Calculations with PET-OMat-S in UPET were used to find the biaxial strain in the (0001) plane at which Ga3AsN2 (P3m1) has an in-plane stress of -1.737 GPa, within 0.200 GPa. Calculations are restricted to the settings -1, -0.5, +0.5 and +1 %, and no others can be run.

A value of -0.758 GPa was obtained from the first run, at -0.5 %. It is known that more stretching needs more tensile stress. With the current value too high, the search was therefore moved to -1 %, where -1.795 GPa was found.

This lies within the tolerance, and the search was stopped after two runs. Exactly -1.737 GPa would be obtained at about -0.972 %, as estimated by interpolation between the runs.